We search 8 crystals of space group P-6m2 that contain selenium for a density of states near the Fermi level of 0.325 states/eV per atom, allowing 0.010 states/eV per atom. The candidates are calculated one after another with PBE, using GPAW 26.7.0.

For each candidate the mean nearest-neighbour distance is already known from earlier calculations:

```
candidate     mean nearest-neighbour distance (Å)
Ba2Hf2Te3Se3                               2.9616
Pd2TeSe                                    2.7397
Ba2Ti2Te3Se3                               2.8613
TaCdSe2                                    2.7057
TaPbSe2                                    2.7276
Rb2HfCdSe4                                 2.7790
Cu2TeSe                                    2.6432
Ba2Sn2Te3Se3                               3.0275
```

For crystals of space group P-6m2 that contain selenium, earlier results show that mean nearest-neighbour distance and density of states near the Fermi level mostly move in opposite directions: a larger mean nearest-neighbour distance usually means a lower density of states near the Fermi level. The choice follows from this.

First, Cu2TeSe is calculated. The result is 0.568 states/eV per atom. The value exceeds the target, which points to a crystal with a larger mean nearest-neighbour distance. Ba2Hf2Te3Se3 has 2.9616 Å, and its calculation gives 0.259 states/eV per atom. The linear estimate from the last two results is a mean nearest-neighbour distance of about 2.8936 Å. Of the crystals left, Ba2Ti2Te3Se3, at 2.8613 Å, is nearest, and it gives 0.424 states/eV per atom. The search therefore ends without a match. Taken together, the results so far and the rule that guided the search place the mean nearest-neighbour distance of the wanted crystal between 2.8613 Å and 2.9616 Å, yet none of the untried candidates falls in that range. The nearest value came from Ba2Hf2Te3Se3, at 0.259 states/eV per atom. This conclusion rests on three runs.